A search over films that contain tungsten for a given surface energy

We want to find, among 11 films that contain tungsten, one with a surface energy of 2.22 J/m², give or take 0.06 J/m². I calculate the surface energy with PET-OMAD-S in UPET 0.3.1 for one candidate after the other.

The table below lists the mean nearest-neighbour distance for each candidate, taken from earlier calculations.

| candidate | crystal structure | film | mean nearest-neighbour distance (Å) |
|---|---|---|---|
| Zr3Ru2WSi3(010) | Amm2 | 17.8 Å | 2.555 |
| TiWSi4(010) | Amm2 | 10.0 Å | 2.520 |
| AlWO4(010) | P2_1/c | 9.0 Å | 1.864 |
| NbW2Si6(001) | Fmmm | 13.7 Å | 2.577 |
| WSi2(100) | I4/mmm | 6.5 Å | 2.550 |
| WMoSi3Ge(010) | Amm2 | 6.8 Å | 2.557 |
| Pt3W(100) | I4/mmm | 5.9 Å | 2.684 |
| VWSi4(010) | Cmmm | 15.6 Å | 2.530 |
| Ta8W(100) | I4/mmm | 19.6 Å | 2.762 |
| VW3Si6Ge2(100) | C2/m | 7.9 Å | 2.531 |
| TiWO5(100) | Pmn2_1 | 5.7 Å | 1.790 |

Earlier results for films that contain tungsten show that those with a larger mean nearest-neighbour distance mostly have a higher surface energy, so I used that to guide the choice. The first candidate was WMoSi3Ge(010), with a surface energy of 2.08 J/m². Too low, so the search moved to a larger mean nearest-neighbour distance. The next candidate, NbW2Si6(001) with 2.577 Å, gave 2.26 J/m². That matches the target of 2.22 J/m² within the tolerance, so this is the crystal I was looking for. It took two runs to find it.